The question is which of 8 crystals of space group P4/mmm has an effective electron mass of 0.12 mₑ within 0.01 mₑ. To answer it, we calculate the effective electron mass with PBE in FLEUR MaX-R8.1, taking the candidates one by one. Before starting, we list the minimum direct gap of each candidate, which is known from earlier calculations.

```
candidate  minimum direct gap (eV)
BaSrH4                         1.1
Ba2InAgO4                      1.5
Ba2TiPbO6                      1.0
BaCdF4                         4.0
YBi2ClO4                       1.7
SnPb3Te4                       0.4
LaAl2BiO6                      3.1
TiSnPb2O6                      1.9
```

For crystals of space group P4/mmm, earlier results suggest that the minimum direct gap and the effective electron mass tend to rise together: a larger minimum direct gap mostly comes with a larger effective electron mass. This helps us choose among the candidates.

1. The first candidate is Ba2TiPbO6, and the calculation gives an effective electron mass of 0.29 mₑ.
2. This is too high, so a crystal with a smaller minimum direct gap is chosen next: SnPb3Te4, with a minimum direct gap of 0.4 eV. It gives 0.13 mₑ.

With this result inside the tolerance, we have found the crystal we were looking for.